Search over biaxial strain in the (001) plane for a target in-plane stress of HfO2 (I4_1/amd)

Target: in-plane stress of HfO2 (I4_1/amd) equal to -1.3 GPa (tolerance 0.3 GPa). Varied: biaxial strain in the (001) plane. Method: vdW-DF, SIESTA. Runs exist for -1, -0.5, +0.5 and +1 % only. Other settings are not covered.

Run 1: -1 %, result -2.5 GPa. The current value is too low. Since more stretching needs more tensile stress, the next setting is -0.5 %, which gives -1.3 GPa. This value meets the target within the tolerance, and the search is finished after two runs.